### Determination of the biaxial strain in the (0001) plane that gives ScInO3 (R3c) a prescribed strain normal to the plane

For ScInO3 (R3c), the biaxial strain in the (0001) plane is sought at which the strain normal to the plane equals 2.57 %, within 0.20 %. Calculations with PBEsol, carried out in GPAW, provide the answer. It should be understood that results can be obtained solely at -2.4, -1.2, +1.2 and +2.4 %.

The first run, at +1.2 %, gives -1.22 %. At this stage the result is too low. It is known that a crystal that is stretched in a plane usually gets thinner across it, and the search therefore moves to -2.4 %, where the value is 2.58 %. The deviation from the target is within the tolerance, and the search ends here. An interpolation between the runs places the exact value of 2.57 % at approximately -2.39 %.